This section determines the biaxial strain in the (001) plane for which the density of Ti7NiSi8 (Pm) is 4.41 g/cm³ within 0.01 g/cm³. All runs use PBE in SIESTA 5.4.2. Runs are available at -2.25, -1.5, -0.75 and 0 % and at no intermediate or further settings.

A first run at 0 % results in 4.37 g/cm³. Because stretching a crystal usually lowers its density, a value that is too low indicates which side to search. The next setting was -0.75 %, and the result was 4.40 g/cm³. With 4.40 g/cm³ at -0.75 %, the target is met after two runs.